**Finding a crystal with a chosen volume per atom among crystals of space group Aem2**

We search 12 crystals of space group Aem2 for a volume per atom of 23.683 Å³, allowing 0.200 Å³ either way. One candidate at a time, the volume per atom is calculated with PET-OMAD-S in UPET.

The table below lists the mean atomic mass of each candidate, which is already known.

```
candidate	mean atomic mass (u)
InAgS2	71.70
CdPbAs2	117.36
CdGeAs2	83.72
ZnGeAs2	71.96
AlIn3AsP3	67.41
Cd2SiSnAs4	83.91
CdSiAs2	72.58
ZnAl2Se4	62.18
CdSnAs2	95.24
CdCu2SnTeSe3	90.34
GaIn	92.27
CdCu2SnSe4	84.26
```

Among crystals of space group Aem2, a higher mean atomic mass usually goes with a larger volume per atom, according to earlier results. This helps us decide which candidate to try next. Our first calculation is for AlIn3AsP3, with a result of 24.665 Å³. We are too high, which points to a crystal with a lower mean atomic mass. With 62.18 u, ZnAl2Se4 fits, and it gives 23.549 Å³. This crystal matches the target of 23.683 Å³, so the search ends after two runs.